Finding the biaxial strain in the (001) plane that gives RuO2 (rutile) a target density of states near the Fermi level

For RuO2 (rutile), we search for the biaxial strain in the (001) plane that gives a density of states near the Fermi level of 0.60 states/eV per atom within 0.01 states/eV per atom, using PBEsol in VASP 6.6.1. For this question, the data set offers runs at -1, 0, +1 and +2 % and nowhere else.

At 0 %, the first calculation yields 0.57 states/eV per atom. That is too low, and one run does not show which way to go, so a second run follows at +1 %. It gives 0.60 states/eV per atom. This value falls within the tolerance of the target, so the search ends here after two runs.